### Finding the biaxial strain in the (010) plane that gives Ag2HgSiTeSe3 (Cm) a target minimum direct gap

Using HSE12s in VASP, we looked for the biaxial strain in the (010) plane at which the minimum direct gap of Ag2HgSiTeSe3 (Cm) equals 0.921 eV to within 0.007 eV. Structure relaxation was done separately with HSE06 before the calculations shown here. The settings open to us are -1.5, -0.75, 0, +0.75 and +1.5 %, and no runs are possible in between.

The first run, at 0 %, gives 0.966 eV. That is above the target. To see which way the value moves, we also ran at +1.5 % and obtained 0.879 eV. The linear estimate from the last two runs is about +0.78 %. The closest setting we can use is +0.75 %, which yields 0.923 eV. The result is within the tolerance, which completes the search after three runs.

Here is the full list of runs from this page, kept in the order we ran them.

```
strain (%)  minimum direct gap (eV)
0                             0.966
1.5                           0.879
0.75                          0.923
```